Target: a density of 9.160 g/cm³ for MnRh (CsCl type), within 0.020 g/cm³. Variable: biaxial strain in the (001) plane. Method: PBE in SIESTA. Runs are available only at -2, -1, 0, +1 and +2 %.

First run, at 0 %: 9.322 g/cm³.

Current result: too high. Because stretching a crystal usually lowers its density, the search moves to +2 %. Result: 9.169 g/cm³. The result lies within tolerance. Total: two runs.